**Search among crystals of space group P-4m2 that contain tellurium for a crystal with a prescribed lattice parameter a**

The question addressed was which of 10 crystals of space group P-4m2 that contain tellurium attains a lattice parameter a of 4.408 Å, within 0.020 Å. The lattice parameter a was calculated successively for single candidates, using LDA with CP2K. The mean atomic mass, already known for each candidate, is listed in the following table.

```
candidate  mean atomic mass (u)
MgMn3Te4                   87.4
Cd2TeS                     96.1
HgZnTe2                   130.3
Zn4Te3Se                   90.4
Zn2TeSe                    84.3
Hg4Te3Se                  158.0
ZnCd3Te4                  114.1
Cd4Te3Se                  113.9
Mg4Te3Se                   69.9
Zn2TeS                     72.6
```

For crystals of space group P-4m2 that contain tellurium, it was found earlier that the lattice parameter a is mostly larger where the mean atomic mass is higher. This trend is used in selecting candidates.

The first candidate was MgMn3Te4, for which a lattice parameter a of 4.375 Å was obtained. The value falls short of the target. Accordingly, Zn4Te3Se, whose mean atomic mass is higher at 90.4 u, was calculated next and yielded 4.194 Å. Against expectation, the value for Zn4Te3Se lies further from the target. Evidently the mean atomic mass does not determine the outcome alone. The search was continued. Since the last result was too low, a candidate with a higher mean atomic mass was taken. For HgZnTe2 (130.3 u), 4.409 Å was obtained. This crystal is therefore the one that was sought, and the search is ended.